The aim is to find, among 9 crystals that contain lead, a crystal whose density of states near the Fermi level is 0.50 states/eV per atom to within 0.01 states/eV per atom. Each candidate is calculated in turn with LDA using the unnamed plane-wave code.

Earlier calculations already give the volume per atom for every candidate, as listed here:

| candidate | volume per atom (Å³) |
|---|---|
| HfSnPbC (Pmm2) | 22.3 |
| AuPb2 (I4/mcm) | 24.6 |
| Si2Pb3C (I-4m2) | 25.0 |
| BaRu2PbO6 (Imm2) | 12.0 |
| Ge3Pb (P3m1) | 26.2 |
| Ag2GePbO4 (P-3m1) | 14.6 |
| TiMoPb2O6 (I4/m) | 12.0 |
| CdPbTe2 (R-3m) | 29.1 |
| LaNbAlPbO6 (F-43m) | 11.6 |

Since earlier results for crystals that contain lead show that a larger volume per atom mostly comes with a lower density of states near the Fermi level, that relation is used to decide which candidate to try. First up is Ag2GePbO4, with a result of 0.37 states/eV per atom. Being too low, this calls for a candidate with a volume per atom that is smaller. LaNbAlPbO6, at 11.6 Å³, gives 0.50 states/eV per atom. Since this meets the target value 0.50 states/eV per atom, the search is finished.